The search described below seeks the strain along [100] under uniaxial stress at which TiO2 (Pnma) has an effective electron mass of 1.995 mₑ, within 0.006 mₑ, with every run done with PBE in CP2K. Runs are available at -4.5, -3, -1.5 and 0 % and at no other settings, which means the setting in question can only be one of these.

The first run, at 0 %, gives 2.117 mₑ. With the first run placed at an extreme setting and its result too high, the remaining choices all lay on one side of it. The search therefore continued with −1.5 %, and the result there was 2.112 mₑ. Continuing in the same direction, the next run at −4.5 % gives 1.995 mₑ. This lies within the tolerance, so the search ends here after three runs.